We want to find the pressure at which RuMo3 (P2_1/m) has a lattice parameter a of 5.3505 Å, give or take 0.0030 Å. To find it, we run PBEsol in VASP. The set of possible runs is limited to 0, 3, 6 and 12 GPa.

Starting at 0 GPa, the result is 5.4122 Å.

The value so far is too high. We know that pressure usually shortens the lattice parameters, so the next setting should lie on the side that corrects this. That points to 3 GPa, which gives 5.3957 Å.

Using a straight line through the two latest runs, we'd expect the target at about 11.2 GPa. We run the nearest setting, 12 GPa, and get 5.3511 Å.

This result is within the tolerance, which ends the search.

For reference, here is every run in the order it was made.

```
pressure (GPa),a (Å)
0,5.4122
3,5.3957
12,5.3511
```